The question is at which pressure the lattice parameter a of CdO (CsCl type) reaches 2.88 Å, within 0.01 Å. It is answered by calculations with HSE06 in VASP. At settings other than 0, 3, 6 and 12 GPa, no runs could be done.

The search begins at 0 GPa, where the result is 2.90 Å. The current result is too high, and pressure usually shortens the lattice parameters. This fixes the side on which the next setting is chosen. At 6 GPa the calculation gives 2.86 Å. Drawing a straight line through the two most recent results gives an estimate of about 3.0 GPa. At the nearest available setting, 3 GPa, the value is 2.88 Å. The result therefore agrees with the target of 2.88 Å within the tolerance, and no further run is needed.